We look for the biaxial strain in the (001) plane at which YCuSO (Pmm2) has a density of 4.92 g/cm³. A deviation of up to 0.01 g/cm³ is accepted. Each run is a PBEsol calculation with Quantum ESPRESSO. Only the settings 0, +0.8, +1.6 and +2.4 % are available for runs.

We start at 0 %. The result is 5.03 g/cm³. The search stands at a value that is too high. It is known that stretching a crystal usually lowers its density. Following that, the next setting is +1.6 %. It gives 4.95 g/cm³.

A linear estimate from the last two points puts the target near +2.20 %. We run +2.4 %, the closest setting. It gives 4.92 g/cm³. This matches 4.92 g/cm³ within the tolerance. No further runs are needed.